## Which of the crystals of two elements has the wanted band gap

Which of 12 crystals of two elements has a band gap of 1.478 eV, within 0.300 eV? We calculate the band gap one candidate at a time with PBE+D3 in Quantum ESPRESSO 7.5. Before the calculations, the structures were relaxed with PBEsol.

The table lists the known mean atomic mass of every candidate.

| candidate | mean atomic mass (u) |
|---|---|
| SiO2 (P3_121) | 20 |
| In7Sb (P-6m2) | 116 |
| SiC (wurtzite) | 20 |
| CO2 (P6_222) | 15 |
| Ag2Te (P2_1/c) | 114 |
| CaGe2 (I4/mmm) | 62 |
| RbCl (rock salt) | 60 |
| CuSe (zinc blende) | 71 |
| CdAs2 (I4_122) | 87 |
| GaN (wurtzite) | 42 |
| KF (rock salt) | 29 |
| GaP (zinc blende) | 50 |

For crystals of two elements, those with a higher mean atomic mass mostly have a smaller band gap. We use this to choose the next candidate.

We calculate CdAs2 first and get 0.313 eV. Too low. Next is CuSe, whose mean atomic mass is lower, at 71 u. The result is 0.000 eV. CuSe does not follow the rule of thumb and lands further off. The mean atomic mass is not the whole story. We go on. Since the result is too low, the next candidate has a lower mean atomic mass: GaP, at 50 u, giving 1.580 eV. That is the crystal we were after. The search ends.